The task in this exercise is to find the pressure that brings the volume per atom of Ti6Nb2Si7Ge (Pmmm) to 15.03 Å³, to within 0.03 Å³, using r2SCAN as implemented in VASP 6.6.1. Calculations are available only at the following settings: 0, 2, 4 and 6 GPa.

To start, we try 2 GPa, which gives 14.78 Å³. The value so far is too low. Because pressure lowers the volume per atom, the next setting should lie on the side this indicates, so we try 0 GPa. It gives 15.02 Å³. Since this result is within the tolerance of the target, no further run is needed.